The aim was to find which of 12 crystals of space group Cmmm had a band gap of 0.91 eV, within 0.10 eV. The band gap was calculated with PBE+U in GPAW for one candidate at a time. The calculations used structures that had previously been relaxed with PBE. The candidates are listed below together with their mean atomic mass, which was known in advance.

\begin{tabular}{lr}
\hline
candidate & mean atomic mass (u) \\
\hline
InCuF4 & 42.39 \\
LiNiF4 & 23.60 \\
TaRuO4 & 57.67 \\
NiAgF4 & 40.43 \\
HfVO4 & 48.90 \\
VWO4 & 49.80 \\
NiCuF4 & 33.04 \\
MnPbO4 & 54.36 \\
ScTaO4 & 48.32 \\
BiVO4 & 53.99 \\
LiFeF4 & 23.13 \\
VInO4 & 38.29 \\
\hline
\end{tabular}

Earlier work on crystals of space group Cmmm had shown a general tendency for a higher mean atomic mass to accompany a smaller band gap, and the search followed this tendency.

The first candidate was InCuF4, whose band gap came out as 0.00 eV. The value lay below the target, so the search moved to a lower mean atomic mass. For VInO4, with 38.29 u, the calculation gave 0.87 eV. At 0.87 eV, the result for VInO4 met the target of 0.91 eV. In total, two runs had been made.